The aim was a volume per atom of 13.646 Å³ for Cd2As2O7 (C2/m), to within 0.010 Å³, by adjusting the biaxial strain in the (001) plane. The calculations used PET-MAD-S 1.6 in UPET. Please keep in mind that only -0.75, 0, +0.75 and +1.5 % can be computed. Intermediate settings are not accessible.

At 0 %, the calculation gives 13.728 Å³.

At this point the result is too high. It is known that stretching a crystal usually gives it more volume, so the search moves to -0.75 %. This gives 13.650 Å³. With the result inside the tolerance, the search stops at this point.